PBEsol calculations in the unnamed code, one candidate at a time, are used to find which of 15 crystals that contain gallium reaches a shear modulus of 51 GPa within 3 GPa. Previously calculated volumes per atom of the candidates are given below.

```
candidate,structure,volume per atom (Å³)
LiGaSeS,I2_12_12_1,21.3
Cr2Ga,I4/mmm,12.1
Ga4Sb3As,P-43m,27.0
Sc4GaInN6,Pm,11.1
GaP,wurtzite,20.1
Ga3CuAs2Se2,P-4m2,22.1
Ga2O3,C2/m,10.6
AlGaIn2Sb4,P-4m2,31.6
Ga3AlAs4,P-4m2,22.7
Ga7As3P4,R3,21.1
Sc2GaInO6,P-6m2,11.9
GaRe3,Pm-3n,14.5
AlGa3SbAs2P,Cm,23.4
Ga3In2P5,R3m,22.2
Al2GaB3Sb6,P3m1,23.0
```

Among crystals that contain gallium, a larger volume per atom has mostly gone with a lower shear modulus in earlier results, and this guides the search.

LiGaSeS is tried first, with a shear modulus of 20 GPa. Since the value lies below the target, we turn to GaRe3, whose volume per atom is smaller at 14.5 Å³. It gives 101 GPa. Joining the last two results by a straight line gives a volume per atom of about 18.7 Å³ for the target. GaP, with 20.1 Å³, is nearest and gives 52 GPa. GaP satisfies the target of 51 GPa, giving 52 GPa.